**Search among crystals that contain nitrogen for a chosen band gap**

This entry searches 8 crystals that contain nitrogen for a band gap of 3.601 eV, within 0.100 eV. Each candidate is calculated in turn with r2SCANh in VASP. PBEsol was used for the preceding structure relaxation. For all candidates, the mean atomic mass is known in advance. It is listed here.

```
candidate   structure  mean atomic mass (u)
Sc3Al2InN6       P31m                 32.31
AlIn3N4          P3m1                 53.43
AlN         rock salt                 20.49
Sc3AlN4         P-43m                 27.23
ScInN2           P3m1                 46.95
GaN          wurtzite                 41.87
Si3N4           Fd-3m                 20.04
Ga2InN3            R3                 49.38
```

For crystals that contain nitrogen, the band gap mostly falls as the mean atomic mass rises. Earlier results show this. The choice of the next candidate follows it.

The first run is for Sc3AlN4. Its band gap is 3.759 eV.

Above the target. The search turns to GaN, whose mean atomic mass is 41.87 u, a higher value. Its result is 3.083 eV.

The last two points, joined by a straight line, reach the target near a mean atomic mass of 30.65 u. Sc3Al2InN6 is the nearest candidate left (32.31 u). It gives 3.303 eV.

This search ends with no crystal found. It used three runs. The wanted mean atomic mass is expected between 27.23 u and 32.31 u, based on the results and the search rule. The candidates not yet computed all fall outside that range. The best result is 3.759 eV, obtained for Sc3AlN4.